Identifying a crystal with a chosen mean nearest-neighbour distance among crystals of three elements

Which of 13 crystals of three elements has a mean nearest-neighbour distance of 2.06 Å, within 0.04 Å? We calculate the mean nearest-neighbour distance one candidate at a time with r2SCAN in VASP.

The table lists each candidate with its known mean atomic mass.

| candidate | mean atomic mass (u) |
|---|---|
| CaSiO3 (cubic perovskite) | 23.2 |
| Ga2TeS2 (I4/mmm) | 66.2 |
| AlCu2Ir (R3m) | 86.6 |
| TlCu2Se2 (I4/mmm) | 97.9 |
| Y5GaN6 (P-6m2) | 49.9 |
| TiSeS (C2) | 53.0 |
| Ag3AuSn4 (Cmce) | 124.4 |
| CrFe2O4 (Imma) | 32.5 |
| Ni2PtSi4 (R-3m) | 60.7 |
| ZrHf3O8 (Pmmm) | 62.9 |
| La2Hg3Pt3 (Amm2) | 183.1 |
| TaNb3B4 (Pm-3m) | 62.9 |
| AgBiO2 (P4mm) | 87.2 |

Prior data on crystals of three elements link a higher mean atomic mass with a larger mean nearest-neighbour distance in most cases. This relation directs the search.

For Ni2PtSi4, the first candidate, the mean nearest-neighbour distance comes out as 2.34 Å.

The result exceeds the target. We turn to CaSiO3, whose mean atomic mass is lower at 23.2 u, and obtain 1.94 Å.

A straight line through the last two results puts the target at a mean atomic mass of about 34.5 u. Of the remaining candidates, CrFe2O4 comes nearest (32.5 u) and gives 1.95 Å.

The value is too low. Next comes Y5GaN6, with a higher mean atomic mass of 49.9 u, giving 2.25 Å.

Within the candidate set, the search yields no hit. The expected mean atomic mass of the wanted crystal, inferred from the results and the guiding rule, lies between 32.5 u and 49.9 u. No untried candidate falls in this range. The closest computed value is 1.95 Å, for CrFe2O4.